The question here is which biaxial strain in the (001) plane sets the density of Mn6NiPtN2 (P4/mmm) to 10.17 g/cm³, within 0.04 g/cm³, and we answer it with LDA calculations in the unnamed code. Calculations are possible at -2.4, -1.2, 0, +1.2 and +2.4 % and at no intermediate or further settings.

At 0 %, the first run yields 10.34 g/cm³.

The value so far is too high. Since stretching a crystal usually lowers its density, the next run moves to +1.2 %, which gives 10.15 g/cm³. This is close enough to the target of 10.17 g/cm³, which ends the search after two runs.